At which biaxial strain in the (100) plane does the density of Zn2GaCuTe4 (I-42m) come to 5.87 g/cm³, within 0.01 g/cm³? This question is addressed by AM05 calculations performed with VASP. The settings considered here are limited to -1.6, -0.8, 0, +0.8 and +1.6 %.

The first calculation, at 0 %, gives 5.82 g/cm³. The result to date is too low. It is established that stretching a crystal usually lowers its density, so the search continues with -0.8 %, for which a value of 5.87 g/cm³ is obtained. Agreement with 5.87 g/cm³ is thus achieved within the tolerance, concluding the search after two runs.